A screen of films with (11-20) faces that contain phosphorus by ionisation energy

Using PBE in VASP, we calculate the ionisation energy of 14 films with (11-20) faces that contain phosphorus one by one until one reaches 5.754 eV, within 0.040 eV.

For each candidate, the band gap is already known from previous calculations:

| candidate | crystal structure | film | band gap (eV) |
|---|---|---|---|
| Ga4InAs2P3(11-20) | R3m | 8.0 Å | 1.24 |
| Ga2InAs2P(11-20) | P3m1 | 10.3 Å | 0.94 |
| CdSnSbP(11-20) | R3m | 4.4 Å | 0.93 |
| Al3As2P(11-20) | P3m1 | 4.0 Å | 2.04 |
| In4P3N(11-20) | R3m | 6.1 Å | 0.59 |
| In2BSb2P(11-20) | P3m1 | 4.2 Å | 1.11 |
| AlIn2As2P(11-20) | P3m1 | 4.2 Å | 1.79 |
| BaAl2P2(11-20) | P6_3/mmc | 4.0 Å | 0.95 |
| GaIn4P5(11-20) | R3m | 4.2 Å | 1.86 |
| Al4Bi2SbP(11-20) | P3m1 | 6.5 Å | 0.33 |
| AlP(11-20) | wurtzite | 11.7 Å | 1.88 |
| In2AsP(11-20) | P3m1 | 4.3 Å | 1.91 |
| Al2PN(11-20) | P3m1 | 12.2 Å | 0.77 |
| Al2In3As4P(11-20) | R3m | 6.3 Å | 0.53 |

Earlier data on films with (11-20) faces that contain phosphorus show a tendency that helps here. Those with a larger band gap mostly also have a higher ionisation energy, and the next candidate is chosen accordingly.

The first candidate is Al2In3As4P(11-20), with an ionisation energy of 5.157 eV. That is too low, so the next candidate has a larger band gap: In2BSb2P(11-20), with 1.11 eV. It gives 5.014 eV. This is a step in the wrong direction. For In2BSb2P(11-20) the band gap did not predict the result well, which shows that other factors matter too. The search goes on. Since the result lies below the target, we turn to a crystal with a larger band gap. This is AlIn2As2P(11-20), at 1.79 eV, and it gives 5.381 eV. Because this is too low, we try Al3As2P(11-20), which has a larger band gap (2.04 eV), and obtain 5.759 eV. The search ends with this crystal, after four runs.